For CoSi (P2_13), the pressure is varied until the shortest interatomic distance comes to 2.270 Å, within 0.006 Å. The calculations use PBE in the unnamed plane-wave code. Only the settings -2, -1, 0, 1.8, 4.2, 9, 18, 30, 45 and 60 GPa are available for runs.

Starting at 0 GPa gives 2.317 Å. The search moves to 1.8 GPa, because the value is too high and pressure usually brings the atoms closer together. At 1.8 GPa the result is 2.311 Å.

A linear estimate from the last two runs puts the target near 14.1 GPa. The next run is at 18 GPa, the closest setting available, and gives 2.273 Å. At 18 GPa, the result is 2.273 Å, which meets the target of 2.270 Å. This took three runs.